### Screening of crystals of space group P-4m2 for a given band gap

We sought the crystal among 12 crystals of space group P-4m2 whose band gap is 2.77 eV, within 0.10 eV. The band gap was calculated for one candidate at a time with r2SCAN in VASP 6.6.1. Before these calculations, the structures were relaxed with PBEsol, which is a different method. The mean atomic mass of each candidate is already known and is listed below.

```
candidate	mean atomic mass (u)
ZrSiO4	30.6
AlIn5As6	87.6
ZrHfO4	55.6
LaNbO4	49.3
Co3Pd3PtW	109.4
ZrTiO4	33.8
Ni2AsBr	68.1
ZrHfS4	66.3
Mn3AgN	57.3
Fe3Pd3Pt2	109.6
ZrHfSe4	97.6
MnFeNi3Pd3	75.8
```

For crystals of space group P-4m2, earlier results indicate that the band gap is mostly smaller where the mean atomic mass is higher. The choice of candidates follows this trend.

We started with Mn3AgN, which gave 0.00 eV.

The value was too low. The next candidate, ZrTiO4, has a lower mean atomic mass of 33.8 u, and it gave 2.83 eV.

It is therefore the crystal that was looked for. The search required two runs.